Locating the pressure at which RbVCrO6 (Imma) reached the desired lattice parameter b

The question was at which pressure the lattice parameter b of RbVCrO6 (Imma) would reach 6.8519 Å, within 0.0050 Å. Calculations with r2SCAN+rVV10 in the unnamed plane-wave code were used to answer it. No settings other than 0, 2, 4 and 6 GPa could be used for the runs.

A first run was made at 0 GPa. It gave 6.9197 Å. So far the result had been too high. It is known that pressure usually shortens the lattice parameters. The search therefore moved to 4 GPa, and this gave 6.8536 Å. The result was therefore close enough to the target of 6.8519 Å, and no further runs were made.